Target: a shortest interatomic distance of 2.456 Å for GaSe (P6_3/mmc), to within 0.005 Å. Variable: pressure. Calculations: PBE+D3(BJ), the unnamed code. Calculations are available only at -1, 0, 1.8, 4.2, 18, 30, 45 and 60 GPa.

Starting at 0 GPa, the value obtained is 2.444 Å.

It is known that pressure usually brings the atoms closer together. As the value so far is too low, the search continued with −1 GPa. The result was 2.456 Å.

This satisfies the tolerance for the target value 2.456 Å, and the search ends after two runs.